To find out at which biaxial strain in the (001) plane the density of NaLaRu2O6 (I-42m) equals 6.404 g/cm³ to within 0.009 g/cm³, a series of SevenNet-0 calculations was run in SevenNet 0.13.0. Only the settings -1.6, -0.8, 0, +0.8 and +1.6 % were available for the runs.

The first run, at +1.6 %, gives 6.273 g/cm³. Physics gives a clear hint here: stretching a crystal usually lowers its density. With the value too low, the next setting to try was 0 %, and it produced 6.362 g/cm³. The last two runs give a straight line that meets the target at roughly -0.76 %, and the run at the closest available setting, -0.8 %, gives 6.409 g/cm³. As this falls within the allowed deviation from 6.404 g/cm³, the search stopped here, having taken three runs in total.

The following table brings together each of these runs, listed in the order they were done.

```json
[
  {"strain (%)": 1.6, "density (g/cm³)": 6.273},
  {"strain (%)": 0, "density (g/cm³)": 6.362},
  {"strain (%)": -0.8, "density (g/cm³)": 6.409}
]
```